At which share of Zn replaced by Hg does the distance to the site's neighbours of ZnTe (P6_422) reach 2.8403 Å, within 0.0010 Å? r2SCAN calculations in the unnamed plane-wave code answer this. Calculations are available only at 0, 3.7, 8.33 and 16.67 %.

Starting at 8.33 %, the run gives 2.8428 Å. This is too high, and one run does not show which way to go, so a second run is made at 3.7 %. It gives 2.8404 Å. With 2.8404 Å at 3.7 %, the result is within tolerance, and the search ends after two runs.